Which biaxial strain in the (001) plane brings the mean nearest-neighbour distance of BaYCu2O5 (P4/mmm) to 2.1096 Å, give or take 0.0020 Å? The calculations below, done with PBE in VASP 6.6.1, settle it. Runs were only possible at -2.25, -1.5, -0.75 and 0 %, so the answer is limited to those points.

The first run, at 0 %, gives 2.1154 Å. Given that stretching a crystal usually moves its atoms apart and that the result is too high, -1.5 % is next. That run returned 2.0954 Å. Linearly, the last two runs point to about -0.44 %. I used -0.75 %, the nearest setting, and got 2.1053 Å. In the end no available setting works. The target, 2.1096 Å, lies between the results of the neighbouring settings -0.75 % and 0 %, and both fall outside the tolerance. -0.75 % is closest, at 2.1053 Å, and a straight-line estimate between the two puts the target near -0.43 %.